This section looks for the biaxial strain in the (0001) plane at which the strain normal to the plane of CoRu5 (P-3m1) comes to 0.7 % (to within 0.2 %). The calculations use PBE in VASP 6.6.1. Calculations can be run only at the following settings: -3, -1.5, +1.5 and +3 %.

Starting at +1.5 %, we obtain -0.8 %.

The current value is too low. It is known that a crystal that is stretched in a plane usually gets thinner across it, so the appropriate next step is -3 %, for which the value is 1.7 %.

The last two points, joined by a straight line, reach the target at about -1.2 %. The closest available setting, -1.5 %, gives 0.8 %.

That is close enough to the target to count, and the search ends here.

The table below lists every run described above, in the order in which it was carried out.

| strain (%) | normal strain (%) |
|---|---|
| 1.5 | -0.8 |
| -3 | 1.7 |
| -1.5 | 0.8 |